This section records a search for the thickness of a hydrogen-capped film with (110) faces that brings the band gap of SiC (zinc blende) to 3.104 eV, with a tolerance of 0.030 eV. All runs use r2SCAN in VASP. Calculations are available only at the following settings: 4.6, 6.2, 7.7 and 9.2 Å.

A first calculation at 7.7 Å gives 2.446 eV. This is too low, and one run does not show which way to move, so a second run is made at 9.2 Å. It gives 2.413 eV. Reversing direction, the next run is made at 6.2 Å, and gives 2.869 eV. This is closer, but not yet close enough, so 4.6 Å is tried next, further in the same direction. It gives 3.103 eV. This value is acceptable, being within the tolerance, and the search concludes with four runs in all.